### Thickness of a film with (100) faces needed for LiSiNO (Pca2_1) to reach a target ionisation energy

For LiSiNO (Pca2_1), the thickness of a film with (100) faces was sought at which the ionisation energy equalled 6.763 eV to within 0.010 eV. All runs used HSE06@PBE in GPAW 26.7.0. The geometries used were taken from prior relaxations with PBE. The available runs covered 5.2, 7.9, 10.5 and 13.1 Å, and nothing in between or beyond.

At 10.5 Å, the initial run yielded 6.995 eV. This was too high. With only one run, the direction was not yet known, so a second run was made at 13.1 Å. It gave 6.997 eV. Since the step had gone the wrong way, the next run was made at 5.2 Å, giving 6.758 eV. This was within the tolerance, and the search ended after three runs.